## Finding the pressure at which MgZnCd2Te4 (Pm) reaches a given band gap

To find the pressure that gives MgZnCd2Te4 (Pm) a band gap of 1.818 eV within 0.020 eV, I ran r2SCAN calculations in GPAW 26.7.0. We can only run the calculations at 0, 1.5, 3, 4.5 and 6 GPa.

Starting at 0 GPa gives 1.492 eV. With the first run at the limit of the range giving a value that was too low, every remaining setting lies on one side of it. Next in line was 3 GPa, which gave 1.678 eV.

Right direction, too short a step. Going further, to 6 GPa, gives 1.815 eV. This lies within the tolerance of the target, which ends the search.